Which of these 10 crystals of space group F222 has a formation energy of -2.15 eV/atom, within 0.08 eV/atom? I calculate the formation energy one candidate at a time, with PBE in VASP. I start from the mean nearest-neighbour distances calculated earlier for each candidate.

```
candidate    mean nearest-neighbour distance (Å)
TiNbGe4                                     2.65
TiPdSi                                      2.61
TiNbSi2Ge2                                  2.59
Na4VAlO6                                    2.02
TiSiO4                                      1.69
GaIn3Te2Se2                                 2.92
TaNiSi4                                     2.59
TiNbAl4                                     2.75
Cd2CuAuPb2                                  2.91
SiGeO4                                      1.67
```

Previous results for crystals of space group F222 link mean nearest-neighbour distance and formation energy. Those with a larger mean nearest-neighbour distance mostly have a higher formation energy, and I choose on that basis.

I start with TiPdSi. Its formation energy comes out at -0.43 eV/atom. The result is above the target, so the next pick has a smaller mean nearest-neighbour distance. That is TiSiO4, with 1.69 Å, and it gives -2.91 eV/atom. A linear estimate gives a mean nearest-neighbour distance of about 1.97 Å. Among the remaining candidates, Na4VAlO6 is closest with 2.02 Å. It gives -2.10 eV/atom. That matches -2.15 eV/atom, so the search ends here.